Using PBE+D3 in GPAW, we calculate the band gap of 12 crystals that contain tellurium one by one until one reaches 1.0 eV, within 0.1 eV.

The table below lists each candidate with its mean atomic mass, which is known in advance.

| candidate | mean atomic mass (u) |
|---|---|
| Hg2TeSe (P-4m2) | 151.9 |
| K2Te (antifluorite) | 68.6 |
| Bi2Te3 (R-3m) | 160.2 |
| InTe (P6_3/mmc) | 121.2 |
| Mg2TeS (R3m) | 52.1 |
| ZnTe (wurtzite) | 96.5 |
| Zn4Te2SeS (P-42m) | 78.5 |
| ZnPbTe2 (P3m1) | 131.9 |
| CdTe (P6_422) | 120.0 |
| AuTe2I (Pmma) | 144.8 |
| CdTe (rock salt) | 120.0 |
| Zn2HgTe2Se (P3m1) | 110.9 |

To choose among the candidates, we use what earlier results for crystals that contain tellurium show: a higher mean atomic mass mostly comes with a smaller band gap.

1. The first calculation, for Bi2Te3, gives a band gap of 0.2 eV.
2. The value is too low. A lower mean atomic mass should help, so InTe (121.2 u) is next. Its result is 0.2 eV.
3. Since the result lies below the target, we turn to a crystal with a lower mean atomic mass. This is Zn4Te2SeS, at 78.5 u, and it gives 1.0 eV.

With this result the search is complete, and this is the crystal that was looked for.